The task is to determine the biaxial strain in the (001) plane at which the in-plane stress of AlPO4 (I-4) reaches 0.4 GPa, within 0.1 GPa. This is addressed by calculations with PBEsol in the unnamed code. Calculations are available only at the following settings: -2, -1, +1 and +2 %.

A first calculation at −2 % yields −0.7 GPa.

The value so far is too low. Since more stretching needs more tensile stress, the next run uses +1 %, which gives 0.3 GPa.

This meets the tolerance, and the search is complete after two runs.